Which of 17 crystals of space group R3m has a transverse speed of sound of 2.7 km/s, within 0.1 km/s? The transverse speed of sound is calculated for one candidate at a time with GFN1-xTB in tblite.

The following table gives the mean nearest-neighbour distance of the candidates, as obtained in earlier calculations.

| candidate | mean nearest-neighbour distance (Å) |
|---|---|
| Al3Ga4As7 | 2.45 |
| Al3GaSbAs3 | 2.44 |
| HfSi4GeN8 | 1.89 |
| Si3Ge4Sn3 | 2.52 |
| GaIn6P7 | 2.54 |
| B5As2P3 | 1.99 |
| Ge3C | 2.17 |
| Al3GaInP5 | 2.42 |
| In5As2P3 | 2.59 |
| GaIn4As2P3 | 2.54 |
| B5SbAs2P2 | 2.02 |
| Al5As2P3 | 2.40 |
| Ga2AsP | 2.45 |
| AlGa4As5 | 2.47 |
| Si3Sn | 2.44 |
| Al3Ga2As4P | 2.42 |
| Ga5As2P3 | 2.45 |

Among crystals of space group R3m, a larger mean nearest-neighbour distance has mostly gone with a lower transverse speed of sound in earlier results. This trend guides the choice of candidates. The search begins with Al3Ga4As7, which gives 2.5 km/s. To bring the value up, the next candidate should have a smaller mean nearest-neighbour distance. The choice is Al3Ga2As4P, at 2.42 Å, which gives 2.8 km/s. The search is complete after two runs, because this crystal matches the target within the tolerance.